Calculations with LDA in SIESTA 5.4.2 were used to determine the strain along [0001] under uniaxial stress at which BN (P6_3/mmc) attains a uniaxial stress of 0.535 GPa, within 0.060 GPa. Within this study, runs can be made at -1.5, -0.75, +0.75 and +1.5 % and at no other setting.

Starting from +0.75 %, we obtain 0.339 GPa.

At this stage the result was too low. It is known that more stretching needs more tensile stress, so +1.5 % was chosen next, giving 0.660 GPa. The search ended without a match. Although the target of 0.535 GPa falls between the results for +0.75 % and +1.5 %, which are adjacent settings, both lie outside the tolerance. Of the two, +1.5 % comes closest (0.660 GPa). A straight line between them reaches the target at roughly +1.21 %.